# Finding a crystal with a chosen gap between filled and empty levels among oxygen-doped crystals that contain fluorine

To find which of 9 oxygen-doped crystals that contain fluorine has a gap between filled and empty levels of 0.8 eV within 0.1 eV, I calculated the gap between filled and empty levels for one candidate at a time with PBEsol in the unnamed code. Earlier calculations give the following distances to the site's neighbours for the candidates:

```
candidate  crystal structure                                                              defect  mean distance to neighbours (Å)
PbClF                   Pmmn    O-doped, −2% biaxial strain in the (100) plane, cell of 24 atoms                             2.39
CaF2                fluorite                                           O-doped, cell of 48 atoms                             2.37
CsAs4F13                 I-4                                           O-doped, cell of 36 atoms                             1.66
HfTiN2F2                  Pm                                           O-doped, cell of 24 atoms                             2.08
CsHClF                  Ima2                                           O-doped, cell of 32 atoms                             1.03
MgF2                  rutile                                           O-doped, cell of 24 atoms                             2.04
KHF2                  I4/mcm                                           O-doped, cell of 32 atoms                             1.08
PH4F                  P6_3mc                                           O-doped, cell of 36 atoms                             0.98
NiF2                  rutile  O-doped, −0.8% biaxial strain in the (001) plane, cell of 24 atoms                             1.85
```

Earlier results for oxygen-doped crystals that contain fluorine show that those with a larger distance to the site's neighbours mostly have a smaller gap between filled and empty levels. That is a useful guide when choosing the next candidate.

1. For O-doped PbClF, the first one tried, the gap between filled and empty levels is 0.0 eV.
2. That is too low, so the next candidate should have a smaller distance to the site's neighbours: O-doped CsAs4F13, with 1.66 Å. It gives 0.8 eV.

So this crystal is the one, found after two runs.